# Search over biaxial strain in the (10-10) plane for the mean nearest-neighbour distance of SiO2 (P6_322)

For SiO2 (P6_322), the biaxial strain in the (10-10) plane giving a mean nearest-neighbour distance of 1.6146 Å, within 0.0007 Å, was sought. The runs used PBE in the unnamed code. Runs were available for -1.2, 0, +1.2 and +2.4 %, and only for these.

Starting at 0 %, the calculation returned 1.6198 Å.

It is known that stretching a crystal usually moves its atoms apart. With the value too high, -1.2 % was chosen next and gave 1.6146 Å.

The result lay within the tolerance of the target, so no further runs were made.